Finding the biaxial strain in the (110) plane that gives LiBeAs (P4/nmm) a chosen volume per atom

The aim is to find the biaxial strain in the (110) plane at which the volume per atom of LiBeAs (P4/nmm) reaches 14.599 Å³, within 0.009 Å³. Calculations with SevenNet-0 in SevenNet answer this. Runs could be carried out at 0, +0.75, +1.5 and +2.25 % and at no other setting.

Starting at 0 %, the calculation returns 14.547 Å³. The last result was too low. The correction follows from the fact that stretching a crystal usually gives it more volume. The next run was made at +1.5 %. This gave 14.665 Å³. The last two runs suggest, by a linear estimate, a setting of about +0.66 %. The closest available one is +0.75 %. It gives 14.604 Å³. This result lies within the tolerance, so the search ends here.